Which of 16 crystals that contain aluminium has a mean nearest-neighbour distance of 2.8999 Å, within 0.0400 Å? We calculate the mean nearest-neighbour distance for one candidate at a time, with PBEsol in the unnamed code.

One property is known from the start: the mean atomic mass. The table lists it for every candidate.

```
candidate,mean atomic mass (u)
Al3Pd2 (P-3m1),58.8
Sc2AlGa (P4/mmm),46.7
Al3NiCuRh (Cmcm),51.0
Al2Ga2InN5 (Imm2),37.8
BaCa3Nb2Al2O12 (I4mm),34.5
Al4Ga4As5P3 (Pm),53.4
AlBiSbAs (R3m),108.2
Al4CoNi (P4/mmm),37.6
Al2Se3 (Immm),58.2
AlWS4 (Cmmm),56.5
AlGa2InSb4 (R3m),96.0
NbAl3 (I4/mmm),43.5
LuScAl4O8 (C2/m),32.6
AlCu2BSe4 (I-4),60.1
TaAl5Pt2 (I4/mmm),88.3
GaAlP2 (P4/mmm),39.7
```

For crystals that contain aluminium, earlier results point one way. When the mean atomic mass is higher, the mean nearest-neighbour distance is mostly larger too. That helps decide which candidate to try. The first candidate is TaAl5Pt2. Its mean nearest-neighbour distance comes out at 2.5997 Å. That is too low. So the next crystal should have a higher mean atomic mass. We pick AlBiSbAs, with 108.2 u. It gives 2.8647 Å. This is the crystal the search was looking for.